Calculations with PBEsol+D3(BJ) in SIESTA are used to find out which biaxial strain in the (110) plane brings the density of CsRbH2 (P4/mmm) to 4.10 g/cm³, to within 0.01 g/cm³. Only a fixed set of settings is available for the runs, namely -2.4, -1.2, 0, +1.2 and +2.4 %.

Starting at 0 %, the calculated value is 4.02 g/cm³.

Because stretching a crystal usually lowers its density, and the value at this point is too low, it makes sense to move to −1.2 %. This run gave 4.10 g/cm³. This is within the tolerance of the target, so the search ends here.